Calculations with PBE in VASP, done one candidate at a time, are used to find which of 10 crystals that contain hafnium has a mean nearest-neighbour distance of 1.942 Å within 0.010 Å. Below, the candidates appear with their mean atomic mass, which is known in advance.

| candidate | structure | mean atomic mass (u) |
|---|---|---|
| Sr7CaHf8O24 | Pm-3m | 61.6 |
| Hf4TiCrN6 | Cmmm | 74.8 |
| BaCaHf2O6 | P4/mmm | 63.0 |
| ZrHfSi2 | Cmmm | 81.5 |
| HfSi2C3 | P6_3mc | 45.1 |
| HfSiGeS6 | P2 | 52.4 |
| HfTi2Sn3O9 | P4mm | 51.6 |
| HfSn3O8 | P2 | 55.2 |
| Hf3NbN4 | Pm-3m | 85.6 |
| ZrHf2SiO8 | P2 | 50.4 |

Among crystals that contain hafnium, a higher mean atomic mass has mostly gone with a larger mean nearest-neighbour distance in earlier results, and the search uses this to choose. HfTi2Sn3O9 comes first. Its mean nearest-neighbour distance is 2.007 Å. With the result too high, HfSi2C3 is chosen for its lower mean atomic mass of 45.1 u. It returns 1.943 Å. Here the crystal that was looked for is found, and no further candidates are needed.